Selecting a crystal from crystals of space group Cm by its band gap

Which of 8 crystals of space group Cm has a band gap of 1.80 eV, to within 0.06 eV? To answer this, the band gap is calculated candidate by candidate with rVV10, using Quantum ESPRESSO 7.5.

For each candidate, the formation energy is already known from previous calculations, as the table shows.

| candidate | formation energy (eV/atom) |
|---|---|
| Sb3As | 0.0527 |
| Bi4TeSe5 | -0.3349 |
| AlB2PN2 | -0.6051 |
| GaB2PN2 | -0.4000 |
| InB2PN2 | -0.2138 |
| Pb4NClF4 | -1.5005 |
| Bi3As | 0.0654 |
| B3As | 0.6301 |

For crystals of space group Cm, earlier results indicate that a higher formation energy mostly comes with a smaller band gap, so the next candidate is picked accordingly. The search starts with Bi3As, whose band gap is calculated to be 0.00 eV. To raise the value toward the target, a crystal with a lower formation energy is chosen next: AlB2PN2, at -0.6051 eV/atom, which gives 1.46 eV. The result is below the target, so we continue with Pb4NClF4, a candidate with a lower formation energy (-1.5005 eV/atom), and obtain 1.80 eV. With this value inside the tolerance, the crystal sought has been found, and the search ends after three runs.